The strain along [0001] under uniaxial stress at which Mg2ZnO3 (P-3m1) reaches the wanted density

The density of Mg2ZnO3 (P-3m1) should come to 4.713 g/cm³, within 0.004 g/cm³. I searched for the strain along [0001] under uniaxial stress that does this, using PBEsol in SIESTA. Keep in mind that the settings are limited to -1.6, -0.8, 0, +0.8 and +1.6 %.

I started at 0 %. That gave 4.693 g/cm³.
The value is too low. From physics, stretching a crystal usually lowers its density. So the next run uses -0.8 %. The result is 4.713 g/cm³.
This lies within the tolerance of the target. The search took two runs.